Search for the biaxial strain in the (001) plane that brings the strain normal to the plane of Zn2SiO4 (I-42d) to -1.587 %, within 0.200 %. The values are calculated with r2SCAN in VASP 6.6.1. The calculations can be done at -1.5, -0.75, +0.75 and +1.5 % and at no other setting.

At -0.75 %, the first run gives 1.067 %. Because a crystal that is stretched in a plane usually gets thinner across it and the current value is too high, the next setting to try is +1.5 %. This yields -1.976 %.

The target falls between the runs at -0.75 % and +1.5 %. Next: +0.75 %, with -0.976 %. The search ends without a match. The target -1.587 % falls between the results for +0.75 % and +1.5 %, two neighbouring settings. Neither lies within the tolerance. +1.5 % comes closest, at -1.976 %. Linear interpolation puts the target near +1.21 %.